ZnGeN2 (Pna2_1): band gap against strain along [001] under uniaxial stress

We search for the strain along [001] under uniaxial stress that brings the band gap of ZnGeN2 (Pna2_1) to 2.04 eV. The tolerance is 0.01 eV. All runs use PBEsol+D3(BJ) in SIESTA. Before these calculations, the structures had been relaxed with r2SCAN. We can run at -1, 0, +1 and +2 %. No other settings are possible.

First run: at 0 %, the value is 1.96 eV.

The value is below the target. The direction is not yet known, so a second run follows at -1 %. It gives 2.04 eV. This result meets the target. The search stops after two runs.